## Exercise: choosing from sheets that contain hydrogen by electron affinity

Using HSE06@PBE in GPAW 26.7.0, we calculated the electron affinity of one candidate at a time, looking among 9 sheets that contain hydrogen for a value of 1.186 eV within 0.050 eV. The calculations started from structures that had been relaxed with r2SCAN+D3(BJ). The band gap of each candidate was already known from earlier calculations and is listed below.

```
candidate,form,band gap (eV)
CaH2O2,3 layers,5.4
LiHO,2 layers,5.6
SiH,2 layers,2.8
AlHO2,2 layers,6.0
CdH2O2,3 layers,3.5
MgCdH4O4,single layer,4.2
Mg2H2O3,2 layers,4.3
ZnCdH4O4,2 layers,3.8
SnH4N2F2,2 layers,4.8
```

Among sheets that contain hydrogen, earlier results showed that the electron affinity was mostly smaller where the band gap was larger. The search followed this trend.

The search started with SiH. Its electron affinity was 2.678 eV. Being too high, the result led to the choice of CaH2O2, a crystal with a larger band gap of 5.4 eV, which yielded 0.849 eV. From the last two results, a linear estimate gave a band gap of about 4.9 eV. Of those not yet calculated, SnH4N2F2 was nearest at 4.8 eV. It gave 2.002 eV. The search was closed after three runs. Based on what had been computed and on the rule that steered the choice of candidates, a band gap between 4.8 eV and 5.4 eV was expected for the wanted crystal. No untried candidate fell between those bounds. The result nearest to the goal was 0.849 eV, obtained for CaH2O2.